This search looks for the number of layers that gives MoS2 (P6_3/mmc) an electron affinity of 4.13 eV, allowing 0.01 eV. All runs are done in Quantum ESPRESSO with PBE+D2. All calculations start from structures relaxed earlier with PBE+D3(BJ). Runs are possible only at the following settings: 1, 2, 3 and 5 layers.

A first calculation at 2 layers gives 4.22 eV. Too high. A second run at 3 layers is needed to see which way the value moves. It gives 4.30 eV. The value moved away from the target, so the setting is changed the other way, to 1 layer. Result: 4.13 eV. That lies within the tolerance, so no further run is needed. Total: three runs.